# Searching crystals that contain silicon for a chosen band gap

Which of 11 crystals that contain silicon has a band gap of 3.79 eV, within 0.10 eV? We calculate the band gap with PBE in CP2K, one candidate at a time. The crystal structures were relaxed beforehand with r2SCAN, a different method from the one used for these calculations. For every candidate, the mean atomic mass is already known. It is given in the following table.

| candidate | structure | mean atomic mass (u) |
|---|---|---|
| ZnSiO3 | Cm | 28.3 |
| Si3Sn | P-4m2 | 50.7 |
| TiSi2 | Fddd | 34.7 |
| HfVSi2 | R-3m | 71.4 |
| LaSi2 | I4/mmm | 65.0 |
| MgSiO3 | C2/c | 20.1 |
| Mg2SiGeO6 | Cc | 24.5 |
| Si6GeC | R3 | 31.6 |
| SiGeO4 | I4_1md | 27.5 |
| MgSiSnO5 | Amm2 | 31.4 |
| HfTaSi2 | R-3m | 103.9 |

For crystals that contain silicon, a higher mean atomic mass has mostly gone together with a smaller band gap in earlier results, and this helps us decide which candidate to try.

We begin with HfTaSi2. Its band gap comes out as 0.00 eV. The value falls short of the target, so we go to a lower mean atomic mass. For Si3Sn (mean atomic mass 50.7 u), the result is 0.32 eV. Too low. The next choice is MgSiO3, with a lower mean atomic mass of 20.1 u, and it yields 4.71 eV. Drawing a straight line through the previous two points, the target should be near a mean atomic mass of 26.5 u. The nearest remaining candidate is SiGeO4, at 27.5 u, which gives 3.01 eV. From a linear estimate, a mean atomic mass of about 24.1 u should hit the target. Of the remaining crystals, Mg2SiGeO6 is closest at 24.5 u, and its result is 3.72 eV. This crystal is the one we were looking for, so the search ends after five runs.